I tried to determine the biaxial strain in the (0001) plane at which Si5PbC6 (P3m1) reaches a mean nearest-neighbour distance of 1.8782 Å, allowing a deviation of 0.0007 Å. All runs were done with LDA in CP2K. My calculations are limited to the settings -3.6, -2.4, -1.2 and 0 %.

I started at -3.6 % and got 1.8682 Å. Because stretching a crystal usually moves its atoms apart, and my value was too low, I tried -2.4 % next and obtained 1.8737 Å. I drew a straight line through my last two results, which crosses the target near -1.4 %. The nearest setting available was -1.2 %, giving 1.8785 Å. That is close enough to the target of 1.8782 Å, and the search ended after three runs.